# Search over biaxial strain in the (0001) plane for a target density in Ge7Sn (R3)

This search looks for the biaxial strain in the (0001) plane at which Ge7Sn (R3) has a density of 5.48 g/cm³, within 0.01 g/cm³. Each run uses PBE in CP2K. Runs are available only at 0, +1.2, +2.4 and +3.6 %.

Run one is at 0 % and gives 5.55 g/cm³. The last result was too high. The next setting was chosen on the side indicated by a known effect. That effect is that stretching a crystal usually lowers its density. With +2.4 %, the value is 5.42 g/cm³. A straight line through the last two results meets the target near +1.3 %. The run at +1.2 % gives 5.48 g/cm³. The target of 5.48 g/cm³ is reached within the tolerance. The search ends here after three runs.